### Locating the pressure at which FeC5O5 (C2/c) reaches a target volume per atom

For FeC5O5 (C2/c), we vary the pressure until the volume per atom matches 12.13 Å³ within 0.20 Å³. All runs use rVV10 in the unnamed code. The available settings are limited to 0, 1.5, 3 and 6 GPa.

Our starting point is 0 GPa, with a result of 15.15 Å³. We know that pressure lowers the volume per atom. As the present value is too high, the search continues with 3 GPa and obtains 13.05 Å³.

We extend the step to 6 GPa, since the last change is in the right direction but insufficient. The result is 12.12 Å³. This satisfies the tolerance, and the search concludes. Interpolating between the runs, we estimate that exactly 12.13 Å³ is reached at about 5.97 GPa.

We summarize all of these runs in the table below, listed in the order in which they ran.

```
pressure (GPa)  volume per atom (Å³)
0                              15.15
3                              13.05
6                              12.12
```